Goal: the share of Te replaced by As where ZnCdTe2 (P3m1)'s lattice parameter a comes to 4.436 Å, within 0.008 Å. Calculations are done with PET-OMat-S+D3(BJ) in UPET. The available settings are 0, 5.56, 12.5 and 25 %, and no others.

We begin at 5.56 % and get 4.419 Å.

This is too low. One run does not show which way to go. So a second run is made at 25 %. It gives 4.281 Å.

That step went the wrong way. A run at 0 %, on the other side, gives 4.438 Å.

This is within the tolerance. The search ends.

To hit 4.436 Å exactly, interpolation suggests a setting of about 0.59 %.